**On the pressure at which LaScO3 (C2/m) attains a set mean nearest-neighbour distance**

At which pressure does the mean nearest-neighbour distance of LaScO3 (C2/m) come to 2.1529 Å, within 0.0008 Å? Calculations with CHGNet 0.3.0, run in the chgnet package, are used to answer this. Only the settings 0, 3, 6, 9 and 12 GPa can be used for runs.

A first run at 0 GPa gives 2.1618 Å.

So far the result is too high. It is known that pressure usually brings the atoms closer together. The next setting was therefore 3 GPa, which gave 2.1601 Å.

The last change moved toward the target without reaching it. At 6 GPa, further along, 2.1592 Å is obtained.

Not far enough yet. Continuing in the same direction, the run at 9 GPa gives 2.1528 Å.

The target of 2.1529 Å is met within the tolerance. The search is complete after four runs.